The question addressed was which of 10 bismuth-doped crystals would have a substitution energy of 6.22 eV with a tolerance of 0.20 eV. Calculations with r2SCAN in the unnamed code were performed on one candidate at a time. The table below gives the change in volume per atom of every candidate, as known from previous calculations.

| candidate | crystal structure | defect | change in volume (%) |
|---|---|---|---|
| SrSiO3 | cubic perovskite | Bi-doped, cell of 40 atoms | 18.70 |
| Sr4SnO6 | R-3c | Bi-doped, cell of 44 atoms | 1.73 |
| GeNi2O4 | spinel | Bi-doped, cell of 28 atoms | 6.81 |
| VSi2 | P6_422 | Bi-doped, cell of 27 atoms | 4.43 |
| Ta3CN2 | R32 | Bi-doped, cell of 24 atoms | 3.64 |
| SrSc2O4 | Cmcm | Bi-doped, cell of 42 atoms | 2.59 |
| K2GeSnSb2 | P3m1 | Bi-doped, cell of 48 atoms | 0.87 |
| AgCSN | Pnnm | Bi-doped, cell of 32 atoms | 3.40 |
| ZnAg2I4 | Pmn2_1 | Bi-doped, cell of 28 atoms | 1.87 |
| SiGe4 | I-4m2 | Bi-doped, cell of 30 atoms | 3.16 |

Earlier work on bismuth-doped crystals had shown a general tendency for a larger change in volume per atom to accompany a higher substitution energy, and the search followed this tendency.

1. The first candidate was Bi-doped Sr4SnO6, whose substitution energy came out as 3.19 eV.
2. To raise the result, a candidate with a larger change in volume per atom was selected, namely Bi-doped GeNi2O4 (6.81 %). It gave 3.64 eV.
3. The value lay below the target, so the search moved to a larger change in volume per atom. For Bi-doped SrSiO3, with 18.70 %, the calculation gave 6.30 eV.

This crystal satisfied the requirement of 6.22 eV, and the search closed after three runs.